**Strain normal to the plane of Si5GeN8 (Pm) as a function of biaxial strain in the (001) plane**

At which biaxial strain in the (001) plane does the strain normal to the plane of Si5GeN8 (Pm) reach 1.1 %, within 0.1 %? Calculations with PET-OMat-S in UPET 0.3.1 are used to find out. Runs can be done only at -2, -1, +1 and +2 %, and at no other settings.

The first run, at +1 %, gives -0.7 %. The value so far is too low. Since a crystal that is stretched in a plane usually gets thinner across it, the next run uses -1 %, which gives 0.7 %.

By a linear estimate from the last two points, the target sits at about -1.6 %. The run at -2 %, the closest available, gives 1.4 %. This one has no exact answer. -2 % and -1 % sit next to each other and their results enclose 1.1 %, but both are outside the tolerance. -2 % gives the closest value, 1.4 %. Drawing a straight line between the two results, the target would be reached at around -1.6 %.